For MgZnO2 (R3m), the aim is to locate the thickness of a film with (11-20) faces at which the minimum direct gap equals 2.034 eV within 0.010 eV. The runs below were done with PBEsol in GPAW. Calculations for this entry are available only at 4.9, 6.5, 8.1 and 9.7 Å.

The search begins at 9.7 Å, where the result is 1.968 eV.

The opening run sat at the end of the available range and fell short of the target. Only one direction is left to try, so 8.1 Å follows, with a result of 2.035 eV.

The value is close enough to the target of 2.034 eV, which ends the search after two runs.